# The share of Zr replaced by Hf required for a target formation energy in La2Zr2O7 (Fd-3m)

A series of MACE-MPA-0 calculations with MACE 0.3.16 was used to identify the share of Zr replaced by Hf at which the formation energy of La2Zr2O7 (Fd-3m) comes to −3.6446 eV/atom, within 0.0070 eV/atom. Calculations are available only at the following settings: 0, 25, 50, 75 and 100 %.

The first run, at 100 %, gives −3.7744 eV/atom. The first run used the extreme setting and returned a value that was too low. This left settings on a single side of it, of which 50 % was tried next. The result was −3.7094 eV/atom. A straight line through the last two runs reaches the target at about 0 %. The nearest available setting, 0 %, gives −3.6427 eV/atom. The tolerance is thus satisfied, and the search terminates after three runs.